This search looked for a crystal among 12 crystals that contain lead whose minimum direct gap came to 2.0 eV within 0.1 eV, calculating each candidate in turn with PBE in CP2K. Structural relaxation had been carried out earlier with a different method, PBEsol.

The candidates and their known values of mean atomic mass were as follows.

```
candidate	mean atomic mass (u)
Pb7Te6Se (C2/m)	163.93
ScNbPb2O6 (Amm2)	64.83
BaZr2PbO6 (I4mm)	62.30
CdPbSeS (R3m)	107.66
BaTiSnPbO6 (I-4)	60.71
PbS2O5 (P2_1/c)	43.91
TiSnPb2O6 (R3m)	67.70
HfTiPb2O6 (I4/m)	73.68
SrSn2PbO6 (Fm-3m)	62.82
ScTaPb2O6 (Pmm2)	73.63
PbSO3 (P2_1/m)	57.45
Nb2PbO6 (R3)	54.33
```

In earlier results for crystals that contain lead, those with a higher mean atomic mass had mostly shown a smaller minimum direct gap. The candidates were selected on this basis.

Calculation began with PbSO3, whose minimum direct gap came out at 3.3 eV.

This was too high, so a crystal with a higher mean atomic mass came next: CdPbSeS, with 107.66 u. It gave 1.2 eV.

This was too low, so a crystal with a lower mean atomic mass came next: HfTiPb2O6, with 73.68 u. It gave 2.3 eV.

The search ended without a match. From the results so far and the rule that guided the search, the wanted crystal was expected to have a mean atomic mass between 73.68 u and 107.66 u, but none of the untried candidates fell in that range. The closest result was that of HfTiPb2O6, at 2.3 eV.